# Finding the biaxial strain in its plane that gives GeSe (single layer) a chosen ionisation energy

The task is to find the biaxial strain in its plane that brings the ionisation energy of GeSe (single layer) to 4.55 eV, within 0.04 eV. Each run is a PBE calculation in Quantum ESPRESSO 7.5. Runs are available only at 0, +1.5, +3 and +6 %.

We begin at +6 %. The result is 5.26 eV.
The search starts at the edge of the range of settings. That first value is already too high. So every remaining candidate lies on one side. Next comes +3 %. The result is 4.96 eV.
By a linear estimate, the target lies at about -1.1 %. The nearest setting available is 0 %, which yields 4.56 eV.
That result is close enough to the target of 4.55 eV. The search stops here.